## Dependence of the minimum direct gap of AlGaIn4P6 (Cm) on the strain along [100] under uniaxial stress

At what strain along [100] under uniaxial stress does the minimum direct gap of AlGaIn4P6 (Cm) come to 0.90 eV, within 0.01 eV? To find out, calculations were run with PBEsol in Quantum ESPRESSO. Calculations are available only at the settings -3, -1.5, 0, +1.5 and +3 %.

The first run, at 0 %, gives 0.95 eV. The value is above the target, and one result alone does not indicate the direction to go. A second run at -3 % gives 1.00 eV.

A straight line through the last two runs reaches the target at about +3.0 %. The nearest available setting is +3 %, which gives 0.84 eV. The target is bracketed by the runs at 0 % and +3 %. A calculation at +1.5 %, in between, gives 0.90 eV. The result falls within the tolerance, which ends the search after four runs.